This search looks for the biaxial strain in the (001) plane that gives ScGa3O6 (Cm) a mean nearest-neighbour distance of 1.8906 Å, with a tolerance of 0.0008 Å. All runs use MACE-MPA-0 in MACE 0.3.16. The available settings are limited to -3.6, -2.4, -1.2 and 0 %.

The search starts at 0 %, which gives 1.8961 Å. It is known that stretching a crystal usually moves its atoms apart. The value so far being too high, −1.2 % was chosen next and gave 1.8907 Å. This is within the tolerance. The search ends after two runs.